### How the biaxial strain in the (11-20) plane sets the in-plane stress of AlGa5Sb6 (P3m1)

To find the biaxial strain in the (11-20) plane for which the in-plane stress of AlGa5Sb6 (P3m1) equals 1.344 GPa within 0.200 GPa, we run a series of r2SCAN calculations in VASP 6.6.1. We can run calculations at -1.5, -0.75, +0.75 and +1.5 %, and at no other settings.

Our first run is at −1.5 % and gives −1.883 GPa.

It is well established that more stretching needs more tensile stress. With the current value too low, the sensible next choice is +0.75 %, and it yields 0.839 GPa.

A straight line through the last two runs reaches the target at about +1.17 %. The nearest available setting is +1.5 %, which gives 1.670 GPa.

This search finds no suitable setting. The closest result is 1.670 GPa, from +1.5 %, and it belongs to the neighbouring pair +0.75 % and +1.5 %, whose results lie on either side of the target of 1.344 GPa without either being within the tolerance. A straight line between them reaches the target at roughly +1.21 %.

The runs discussed so far are gathered below, listed in the sequence in which they were done.

```
strain (%)  in-plane stress (GPa)
−1.5                       −1.883
0.75                        0.839
1.5                         1.670
```